Identification of a crystal with a given density of states near the Fermi level among crystals of space group P4/mmm that contain nickel

Among 11 crystals of space group P4/mmm that contain nickel, one is sought whose density of states near the Fermi level equals 0.51 states/eV per atom to within 0.02 states/eV per atom. Candidates are calculated in turn with PBEsol, using GPAW 26.7.0. Before these calculations, the structures were relaxed with a different method, PBE. As a guide, the table below gives the mean atomic mass, which is known for every candidate:

```
candidate   mean atomic mass (u)
FeNiPt2                   126.17
Al4NiCu                    38.36
GaNi3Hg2                  107.83
Zn2Al3Ni5                  50.52
Al3Ga2Ni5                  51.39
Ni4AgAuSn2                 97.13
ZnNi                       62.04
FeNiAu2                   127.12
Al3Ni5Ge2                  51.97
TiNiSi2                    40.68
FeNi                       57.27
```

The choice follows a trend seen in earlier results for crystals of space group P4/mmm that contain nickel, in which a higher mean atomic mass mostly goes with a higher density of states near the Fermi level. The search begins with FeNi. Its density of states near the Fermi level is calculated to be 0.65 states/eV per atom. Since the value is too high, TiNiSi2 is calculated next, its mean atomic mass (40.68 u) being lower. The result is 0.49 states/eV per atom. This value agrees with the target of 0.51 states/eV per atom within the tolerance, so this crystal is the one sought.